This entry follows a search through 14 crystals that contain indium for a band gap of 2.3 eV, within 0.1 eV. Each candidate is calculated in turn with revPBE, using VASP. For the structures, we relied on a prior relaxation with PBEsol. For each candidate, the mean atomic mass is already available:

| candidate | structure | mean atomic mass (u) |
|---|---|---|
| AlIn2As3 | P3m1 | 80 |
| In2AsP | Pm | 84 |
| MnInNiPt | F-43m | 106 |
| InNi6SnBiSb | Pmm2 | 92 |
| In2SiGeO7 | Cm | 40 |
| MnInNiIr | F-43m | 105 |
| AlGaInAs3 | Pc | 73 |
| ScZnInO4 | R3m | 41 |
| InPdSn2 | P-3m1 | 115 |
| GaInO3 | Cm | 47 |
| GaInO3 | R-3 | 47 |
| In2Ni6BiSb | Pmm2 | 91 |
| MnInNiPd | F-43m | 84 |
| AlGaIn2O6 | R3 | 42 |

Among crystals that contain indium, a higher mean atomic mass has mostly gone with a smaller band gap in earlier results, and the search uses that as a guide.

The first candidate is GaInO3 (Cm), with a band gap of 1.3 eV.

Too low. We move to a lower mean atomic mass and try In2SiGeO7 (40 u), which gives 2.7 eV.

From the last two results, a straight line suggests a mean atomic mass of roughly 42 u. We try AlGaIn2O6 (42 u), the nearest remaining, and get 2.3 eV.

That matches the target of 2.3 eV, so the search ends here.